## Adjusting pressure to reach a given density in W2Te3Se (P3m1)

The pressure that brings the density of W2Te3Se (P3m1) to 10.8 g/cm³ ± 0.1 g/cm³ is sought, using PBE+D3(BJ)-ATM in the unnamed plane-wave code. The answer must come from runs at 0, 2, 4 and 6 GPa, since these are the only settings that can be computed.

Starting at 0 GPa gives 9.8 g/cm³. The current value is too low, and pressure raises the density. The search therefore moves to 2 GPa. The result there is 10.2 g/cm³. The last step went the right way but not far enough. The next run, at 6 GPa, gives 10.8 g/cm³. This meets the target: 6 GPa gives 10.8 g/cm³, after three runs.